Searching crystals that contain arsenic for a wanted minimum direct gap

We're looking through 11 crystals that contain arsenic for a minimum direct gap of 2.9 eV, with a tolerance of 0.1 eV. The minimum direct gap of each candidate is calculated with HSE06@PBE in GPAW as we go. Just so it's clear where the structures come from, they had been relaxed with LDA beforehand, not with the method used for these values. The table gives the mean atomic mass for all the candidates, known beforehand.

```
candidate          mean atomic mass (u)
GaAlAs2 (Pmc2_1)                     62
Al3Sb2As (Imm2)                      67
In2BAsP2 (Imm2)                      63
Al6As5P (P3m1)                       47
Al2AsP (R3m)                         40
AlGaInAs3 (P3m1)                     73
Al4GaAs5 (Imm2)                      55
WAs2O7 (P2_1/c)                      45
AlIn2AsP2 (Imm2)                     66
AlInAsP (R3m)                        62
Al3In3As5P (P3m1)                    69
```

We can lean on earlier results here. For crystals that contain arsenic, a higher mean atomic mass mostly comes with a smaller minimum direct gap. First up is AlInAsP, at 1.6 eV. Below the target. Next is Al6As5P, whose mean atomic mass is lower at 47 u, giving 2.9 eV. So this is the crystal we were looking for.